Which of the crystals of space group Imm2 reaches a chosen Fermi velocity

This section searches 8 crystals of space group Imm2 for a Fermi velocity of 2.0 ×10⁵ m/s, with a tolerance of 0.1 ×10⁵ m/s. We compute the Fermi velocity of one candidate after another with PBEsol in VASP 6.6.1. Before these calculations, we relax the crystal structures with PBE. Before any calculation, we have the mean atomic mass of every candidate, as follows.

```
candidate  mean atomic mass (u)
TiNbP2                     50.7
VNiPt                     101.6
WMoN2                      77.0
TiTaN2                     64.2
CoNiCu                     60.4
CoNiPt                    104.2
NbW2Mo                    139.1
TaNbAsP                    94.9
```

The choice of candidates draws on earlier results for crystals of space group Imm2: within this group, a higher Fermi velocity mostly accompanies a higher mean atomic mass.

The first candidate is TaNbAsP, and its Fermi velocity comes out as 3.5 ×10⁵ m/s. Since the result exceeds the target, the next candidate has a lower mean atomic mass. We take WMoN2 (77.0 u) and find 5.9 ×10⁵ m/s. Against the rule of thumb, the result for WMoN2 moves away from the target. The mean atomic mass is thus only part of the picture, and we go on. We are above the target and move to TiNbP2, whose mean atomic mass of 50.7 u is lower. This gives 2.0 ×10⁵ m/s. With this crystal the search reaches its goal. It takes three runs in all.